We search 12 crystals that contain silicon for one with a mean nearest-neighbour distance of 2.17 Å to within 0.03 Å, running r2SCAN calculations in VASP 6.6.1 one candidate at a time. For every candidate, the mean atomic mass is already known and listed here.

```json
[
  {"candidate": "SiGe4Sn3", "structure": "P3m1", "mean atomic mass (u)": 84.3},
  {"candidate": "Al4SiSN2", "structure": "I-42m", "mean atomic mass (u)": 24.5},
  {"candidate": "Mg3Si2Ge2SnN8", "structure": "P1", "mean atomic mass (u)": 31.6},
  {"candidate": "SiGeSn2S8", "structure": "Pmmm", "mean atomic mass (u)": 49.6},
  {"candidate": "CdSiPb", "structure": "P6_3/mmc", "mean atomic mass (u)": 115.9},
  {"candidate": "Sc2SiGeO7", "structure": "Cm", "mean atomic mass (u)": 27.5},
  {"candidate": "TaSi4Ge4C", "structure": "R3m", "mean atomic mass (u)": 59.6},
  {"candidate": "VWSi4", "structure": "C2/m", "mean atomic mass (u)": 57.9},
  {"candidate": "Cu2SiS3", "structure": "Cc", "mean atomic mass (u)": 41.9},
  {"candidate": "Si4SnC5", "structure": "Cm", "mean atomic mass (u)": 29.1},
  {"candidate": "MgSiSb2", "structure": "R3m", "mean atomic mass (u)": 74.0},
  {"candidate": "ZrTiNb4Si12", "structure": "P2", "mean atomic mass (u)": 47.1}
]
```

In earlier results for crystals that contain silicon, mean atomic mass and mean nearest-neighbour distance mostly rise together: a higher mean atomic mass tends to mean a larger mean nearest-neighbour distance. The first candidate is Si4SnC5, with a mean nearest-neighbour distance of 1.90 Å. That is too low, so the next candidate should have a higher mean atomic mass: SiGeSn2S8, with 49.6 u. It gives 2.40 Å. The last two results, joined by a straight line, call for a mean atomic mass of about 40.2 u. We take Cu2SiS3, the nearest remaining match at 41.9 u, and get 2.17 Å. This crystal is the one we were looking for, and the search stops here.